For Pd4Se (P-42_1c), the biaxial strain in the (001) plane is varied until the volume per atom comes within 0.008 Å³ of 15.552 Å³, with each setting calculated in CP2K at the PBEsol level. Runs are possible at the following settings only: -1, -0.5, 0, +0.5 and +1 %.

A first calculation at +1 % yields 15.686 Å³.

The value obtained so far is too high. Since stretching a crystal usually gives it more volume, the next run is made with +0.5 %, which gives 15.638 Å³.

From a linear estimate based on the last two results, the target is expected near −0.40 %. The closest setting that can be used is −0.5 %, where 15.556 Å³ is obtained.

The target is thereby met within the tolerance, so no further runs are made.